## The density of states near the Fermi level of crystals that contain gallium: finding a suitable crystal

Among 10 crystals that contain gallium, we seek one whose density of states near the Fermi level is 0.168 states/eV per atom, to within 0.020 states/eV per atom. Each candidate is calculated in turn with LAK, using VASP. The geometries were not optimized anew: they had been relaxed beforehand with r2SCAN. The table below gives the mean atomic mass of every candidate, which is known beforehand.

| candidate | structure | mean atomic mass (u) |
|---|---|---|
| GaInP2 | P4/mmm | 61.6 |
| Ga2In2AsN3 | R3m | 60.8 |
| CaGa2H2 | P-3m1 | 36.3 |
| GaInAsP3 | P3m1 | 58.7 |
| Ga2TeS2 | I4/mmm | 66.2 |
| SrGa2H2 | P-3m1 | 45.8 |
| GaInBi2 | R-3m | 150.6 |
| LaGa5Ir | P4/mmm | 97.1 |
| GaInAsN | R3m | 68.4 |
| SrAl2GaAs | P3m1 | 57.2 |

The choice is guided by a tendency seen in earlier results for crystals that contain gallium: a higher mean atomic mass mostly goes with a higher density of states near the Fermi level. The first candidate is GaInP2. Its density of states near the Fermi level comes out as 0.306 states/eV per atom. The value lies above the target, which points to a crystal with a lower mean atomic mass. For CaGa2H2, with 36.3 u, the result is 0.043 states/eV per atom. From a linear estimate based on the last two results, the target should lie at a mean atomic mass of about 48.3 u. The nearest candidate left is SrGa2H2 (45.8 u), which gives 0.035 states/eV per atom. The result for SrGa2H2 has moved away from the target, contrary to the rule of thumb. Evidently the mean atomic mass is not all that determines the outcome. The search continues. As the result is too low, we proceed to Ga2In2AsN3, whose mean atomic mass of 60.8 u is higher. The calculation gives 0.150 states/eV per atom. This crystal is therefore the one sought, and the search ends here.